## Finding the strain along [110] under uniaxial stress that gives Ba2HfTiO6 (P4/mmm) a chosen volume per atom

This section describes how I searched for the strain along [110] under uniaxial stress at which the volume per atom of Ba2HfTiO6 (P4/mmm) equals 14.028 Å³ within 0.009 Å³, with calculations at the PET-OMat-S level in UPET. Only 0, +0.8, +1.6 and +2.4 % can be used as settings.

I started at 0 %, which gives 13.971 Å³. I found the value to be too low. As stretching a crystal usually gives it more volume, the next setting to try was +1.6 %, and it gave 14.085 Å³.

A straight line through the last two runs reaches the target at about +0.80 %. The nearest available setting is +0.8 %, which gives 14.027 Å³. That is close enough to the target of 14.028 Å³, and no further runs were needed.